This search uses MACE-MPA-0 in MACE to find the pressure at which NiCu7Ag2Pt2 (Pmmm) reaches a lattice parameter c of 11.2126 Å within 0.0100 Å. Only a fixed set of settings is available for the runs, namely 0, 4, 8, 12 and 16 GPa.

A first run at 0 GPa returns 11.3926 Å. The result so far is too high. Since pressure usually shortens the lattice parameters, the next setting should lie on the side that corrects this, so we ran 8 GPa, which gave 11.2182 Å. The value is within the tolerance, which completes the search after two runs.